To identify a crystal with a minimum direct gap of 2.5 eV (tolerance 0.1 eV) among 9 crystals that contain gallium, r2SCAN0 calculations were run in VASP 6.6.1 for one candidate at a time. These calculations were performed on structures previously relaxed with r2SCAN. The mean atomic mass was already known for every candidate and is listed below.

| candidate | structure | mean atomic mass (u) |
|---|---|---|
| Ga5InN6 | P3m1 | 45.6 |
| GaS | Pnnm | 50.9 |
| AlGa2Sb3 | I-4m2 | 88.6 |
| AlGa2P3 | I-4m2 | 43.2 |
| BaHfGa2O6 | P4/mmm | 55.1 |
| Ga5Sb2As2P | R3m | 77.3 |
| AgGaS2 | I-42d | 60.4 |
| Al2GaInP4 | P-4m2 | 45.3 |
| AlGa2As3 | I-4m2 | 65.2 |

Among crystals that contain gallium, earlier results showed that the minimum direct gap was mostly smaller where the mean atomic mass was higher, and candidates were chosen accordingly. The search began with Ga5Sb2As2P, which gave 1.0 eV. The result was too low, so a crystal with a lower mean atomic mass was chosen next: AgGaS2, with a mean atomic mass of 60.4 u. It gave 3.2 eV. According to a linear estimate, the target corresponded to a mean atomic mass of about 65.8 u. The next candidate was AlGa2As3 (65.2 u), which gave 2.6 eV. This value agreed with the target of 2.5 eV within the tolerance, and the crystal was taken as the one sought.